Finding the pressure at which H2C3S2 (P2_1/c) has the desired minimum direct gap

This search concerns H2C3S2 (P2_1/c): which pressure brings its minimum direct gap to 0.888 eV, within 0.020 eV? Each run is a calculation with optB88-vdW in VASP. Before these calculations, the structures were relaxed with r2SCAN+D3(BJ), which is not the method used here. Calculations are possible at 0, 1.5, 3, 4.5 and 6 GPa and at no other settings.

A first run is made at 0 GPa. It gives 1.282 eV.

The first value, obtained at the extreme setting, exceeds the target. Only one side is left open, and the next run, with 1.5 GPa, gives 1.106 eV.

The last two runs, joined by a straight line, point to about 3.4 GPa. At 3 GPa, the nearest setting available, the result is 0.979 eV.

A straight line through the last two runs reaches the target at about 4.1 GPa. The nearest setting available is 4.5 GPa, which gives 0.874 eV.

This value meets the tolerance, and no further runs are needed.